Among 14 crystals of the CdI2 type, a crystal is sought whose Fermi velocity is 2.949 ×10⁵ m/s, within 0.200 ×10⁵ m/s. Each candidate is calculated in turn with LDA, using GPAW 26.7.0. Before these calculations, the structures were relaxed with PBEsol, which is not the method used here.

For all candidates the mean atomic mass is known in advance, as listed here.

```
candidate  mean atomic mass (u)
Co2Ru                     72.98
Fe2Ni                     56.79
Co2Pt                    104.32
Co2Ni                     58.85
MnFe2                     55.54
MnCo2                     57.60
CaSi2                     32.08
Ni2Pd                     74.60
NiTe2                    104.63
Co2Cu                     60.47
Ta2C                     124.64
PdTe2                    120.54
V2C                       37.96
Co2Pd                     74.76
```

Earlier results for crystals of the CdI2 type show that those with a higher mean atomic mass mostly have a higher Fermi velocity. This guides the choice of candidates.

For the first candidate, Co2Cu, the Fermi velocity is found to be 3.266 ×10⁵ m/s. The result exceeds the target, so the search turns to a lower mean atomic mass. With MnFe2, whose mean atomic mass is 55.54 u, the value is 2.939 ×10⁵ m/s. This crystal is the one sought, and the search ends here.